**Which of the crystals of space group C2/m has the shear modulus we are after?**

Among 13 crystals of space group C2/m, we calculate the shear modulus of one candidate at a time with PET-OMat-S in UPET, looking for one within 3.00 GPa of 62.62 GPa.

Previous calculations provide a starting point: the mean nearest-neighbour distance of each candidate, shown here.

```
candidate  mean nearest-neighbour distance (Å)
Mg4ZnPd                                   2.77
TaGaO4                                    1.91
ZrTa2CrW2                                 2.72
Ca5SeS4                                   2.86
Co3Ni                                     2.47
KLaAl8                                    2.79
Ge4Sn3S7                                  2.69
LiMgAgTe2                                 2.90
ZrTaNb4N6                                 2.21
AgAuPd2                                   2.84
Al5NiCu4                                  2.45
AlCuAg                                    2.61
HfIrRu2O8                                 1.99
```

Earlier results for crystals of space group C2/m offer a useful guide: those with a larger mean nearest-neighbour distance mostly have a lower shear modulus.

1. First up is AlCuAg, and its shear modulus is 37.72 GPa.
2. Since the value falls short, we look for a smaller mean nearest-neighbour distance and choose Al5NiCu4, with 2.45 Å. Its result is 64.45 GPa.

That settles it: this crystal is the one we were after.